Here we search for the biaxial strain in the (001) plane that gives Al4As3P (Pmm2) a minimum direct gap of 1.12 eV, within 0.01 eV. Each run is a calculation with PBEsol in Quantum ESPRESSO 7.5. The available settings are 0, +1, +2 and +3 %, and runs can only be done at these values.

Our first run is at 0 %. It gives 1.29 eV. Here is what we know so far: the first run used the end of the range, and its value is too high. The remaining settings all lie on one side of it. Trying +1 % next, we get 1.22 eV. A straight line through the last two runs reaches the target at about +2.4 %. The nearest setting available is +2 %, and it gives 1.12 eV. This result is within the tolerance, and we are done after three runs.